This search asks which of 9 crystals of three elements has a band gap of 1.1 eV, within 0.1 eV. We calculate the band gap with HSE06 in VASP 6.6.1, one candidate at a time. The calculations start from structures already relaxed with PBEsol. The mean atomic mass is available in advance for every candidate and appears in the table below.

| candidate | mean atomic mass (u) |
|---|---|
| Li2P2C (I4/mmm) | 17.6 |
| TaNbP2 (Cm) | 84.0 |
| HfTiO4 (I4_1/a) | 48.4 |
| Zn2TeS (P-4m2) | 72.6 |
| LiAlS2 (P3m1) | 24.5 |
| KCuO (I4/mmm) | 39.5 |
| ScGaN2 (R3m) | 35.7 |
| GaAlSb2 (Cm) | 85.1 |
| Ge3Te2S (Cm) | 84.2 |

Among crystals of three elements, a higher mean atomic mass mostly goes with a smaller band gap, according to earlier results. The search uses this to pick candidates.

First, we calculate HfTiO4 and obtain 4.9 eV. Too high, so we choose GaAlSb2, whose mean atomic mass is higher at 85.1 u. Its result is 1.0 eV. The result falls within the tolerance of the target, so this crystal is the one sought, found after two runs.